# Screening of crystals that contain cadmium by volume per atom

Goal: find among 15 crystals that contain cadmium one with a volume per atom of 22.94 Å³ within 1.00 Å³. Candidates are calculated one after another using GFN1-xTB in tblite 0.8.0. Known mean atomic mass of each candidate:

```
candidate	structure	mean atomic mass (u)
MgGa4CdO8	F-43m	38.83
CdCuAgI4	I-4	113.06
CdAgC12	P6/mmm	26.03
CdPb4Se5	I4/mmm	133.61
LiCdC12	P6/mmm	18.82
MgGa4CdO8	R3m	38.83
ZnGa4CdO8	C2/m	41.76
CdW6SiSe6	P-6	122.67
Ga2CdO4	spinel	45.12
Ga4CdSnO8	F-43m	45.57
CdPb4Se5	I-4m2	133.61
CdAg2I4	I-42m	119.39
Cd2Cu3AgI8	C2	109.89
CdAg6Cl8	Fm-3m	69.55
Cd2CuAg3I8	C2	116.23
```

For crystals that contain cadmium, earlier results link mean atomic mass and volume per atom. A higher mean atomic mass mostly means a larger volume per atom. The next candidate is chosen on that basis.

1. The first candidate is Ga2CdO4. Its volume per atom comes out as 12.29 Å³.
2. The value is too low, so the search moves to a higher mean atomic mass. CdAg6Cl8 has 69.55 u, and its result is 22.46 Å³.

The target was 22.94 Å³. This crystal meets it. No further candidates are needed.